TaNO (C2/m): matching a target lattice parameter c by varying the share of Ta replaced by Nb

We searched for the share of Ta replaced by Nb that gave TaNO (C2/m) a lattice parameter c of 6.796 Å, within 0.002 Å. The calculations used PBE in VASP 6.6.1. The available settings were 0, 25, 75 and 100 %. No others could be used.

We started at 25 %. The result was 6.766 Å.
That was too low. One run did not show which way to go, so we tried 0 %. It gave 6.759 Å.
We had gone the wrong way. We turned back and ran at 75 %. It gave 6.785 Å.
The direction was right and the step too short. So we tried 100 %, further on. The value was 6.796 Å.
The result was close enough to the target of 6.796 Å. The search ended after four runs.